The lattice parameter b of Ti2SnPb3O9 (Cmmm) as a function of the pressure

The aim of this part is to find the pressure at which the lattice parameter b of Ti2SnPb3O9 (Cmmm) reaches 16.71 Å, to within 0.01 Å, using PBEsol calculations in VASP 6.6.1. Only the settings 0, 1.5, 3 and 4.5 GPa were available for the runs.

Starting at 0 GPa, the calculation returns 16.85 Å. Physics gives a clear hint here: pressure usually shortens the lattice parameters. With the value too high, the next setting to try was 3 GPa, and it produced 16.76 Å.

A linear estimate from the last two runs puts the target near 4.7 GPa, so I chose the nearest available setting, 4.5 GPa, where the result is 16.71 Å. This meets the target of 16.71 Å within the tolerance, which brought the search to an end.